The search covers 11 crystals that contain tantalum, with the goal of a formation energy of −2.626 eV/atom within 0.100 eV/atom. One candidate at a time is calculated with PBE, run in VASP.

The mean atomic mass of each candidate is known beforehand and appears in the table below.

```
candidate       structure  mean atomic mass (u)
Ta6GaPb              Pm-3                   170
Ta2WMo3C6              Cm                    75
TaBiC2               P3m1                   103
TaCo2Ag            P4/mmm                   102
TiTaAl2            I4/mmm                    71
Ta2NbMoC4             R3m                    75
TaNbAl2O8              P2                    38
BaSr3Ta2In2O12       I4mm                    59
Ta3WO8               Cmmm                    71
ZrTaSi2              Pmm2                    82
TaCo2Ge2             Pbcm                    89
```

Previous work on crystals that contain tantalum indicates that a higher mean atomic mass usually accompanies a higher formation energy. This relation helps decide which candidate to try next.

1. The first candidate is Ta2WMo3C6, and its formation energy comes out as −0.130 eV/atom.
2. As the result exceeds the target, we turn to a crystal with a lower mean atomic mass, namely TaNbAl2O8 (38 u), which yields −2.878 eV/atom.
3. As the result falls short of the target, we turn to a crystal with a higher mean atomic mass, namely BaSr3Ta2In2O12 (59 u), which yields −2.599 eV/atom.

The result falls within the tolerance, so this crystal is the one sought, found after three runs.